**Crystals of space group Cm: selection by formation energy**

This search covers 13 crystals of space group Cm. The target is a formation energy of -0.2651 eV/atom, within 0.0300 eV/atom, calculated with PBEsol in Quantum ESPRESSO for one candidate at a time. The volume per atom of every candidate is known from previous calculations and is tabulated as follows.

| candidate | volume per atom (Å³) |
|---|---|
| HfCrCN | 10.19 |
| AlGa2In2As3P2 | 23.67 |
| MgZn3Hg2Te6 | 30.99 |
| Al5GaP4N2 | 16.57 |
| Sc3Ga2InN6 | 10.88 |
| ScAl2B5N8 | 7.86 |
| InAlN2 | 12.81 |
| Y2Tl2Te3S | 30.79 |
| Al5GaSb2P4 | 22.91 |
| Zn5CdTe2S4 | 22.65 |
| YScIn2N4 | 12.63 |
| YScGa4N6 | 12.68 |
| ZnCd3Hg4Te8 | 33.73 |

Among crystals of space group Cm, a larger volume per atom has in earlier results mostly gone with a higher formation energy. The search makes use of this.

The first candidate is YScGa4N6, whose formation energy comes out as -0.9367 eV/atom. The value lies below the target. The next candidate has a larger volume per atom: MgZn3Hg2Te6, at 30.99 Å³, which gives -0.3491 eV/atom. A straight line through the last two results puts the target at a volume per atom of about 33.61 Å³. Of the candidates left, ZnCd3Hg4Te8 comes nearest (33.73 Å³), and it gives -0.2344 eV/atom. The search ends here without a match. On the results so far and the rule guiding the search, the sought crystal should have a volume per atom between 30.99 Å³ and 33.73 Å³, but none of the untried candidates falls in that range. The nearest result was that of ZnCd3Hg4Te8, at -0.2344 eV/atom.